The question is at which biaxial strain in the (001) plane the Fermi velocity of Al2Pt (I4/mmm) reaches 9.91 ×10⁵ m/s, within 0.01 ×10⁵ m/s. I answer it with r2SCAN calculations in the unnamed code. Only the following settings can be run: -3, -2, -1 and 0 %.

My first setting was -1 %, which gives 9.88 ×10⁵ m/s. This is below the target, but one run alone does not show the trend. The second run, at -3 %, gives 9.77 ×10⁵ m/s. The straight line through the last two results meets the target at about -0.5 %. At 0 %, the closest setting, the result is 9.91 ×10⁵ m/s. This is close enough to the target of 9.91 ×10⁵ m/s, and the search ends after three runs.

The complete run log, in order of execution, is as follows.

```
strain (%)  mean Fermi velocity (×10⁵ m/s)
-1                                    9.88
-3                                    9.77
0                                     9.91
```